### Finding the strain along [001] under uniaxial stress at which BaZrO3 (cubic perovskite) has the density we want

Which strain along [001] under uniaxial stress brings the density of BaZrO3 (cubic perovskite) to 5.879 g/cm³? We accept anything within 0.008 g/cm³. To find out, we run MACE-MPA-0 in MACE 0.3.16. The catch is that runs exist for -2.4, -1.2, 0, +1.2 and +2.4 % and for nothing in between.

Start with 0 %. The value comes out at 5.955 g/cm³. Right now we are too high. From physics, stretching a crystal usually lowers its density. So the next run should use +1.2 %. That run gives 5.915 g/cm³. From a straight line through the last two runs, the target sits at roughly +2.3 %. Running at +2.4 %, the closest option, gives 5.875 g/cm³. That is close enough to the target. The search took three runs.